**Share of Se replaced by S required for a target longitudinal speed of sound in CdSe (wurtzite)**

A target longitudinal speed of sound of 3.83 km/s, with a tolerance of 0.03 km/s, is set for CdSe (wurtzite). The required share of Se replaced by S is located by calculations with PBEsol in the unnamed plane-wave code. No settings other than 0, 16.7, 50, 83.3 and 100 % can be used for runs.

At 0 %, a value of 3.57 km/s is obtained in the first run. 50 % was chosen next and gave 3.83 km/s. It was selected because the first run, made at an extreme setting, gave a value that was too low, which leaves only the settings on one side. The tolerance is met, and the search is concluded after two runs.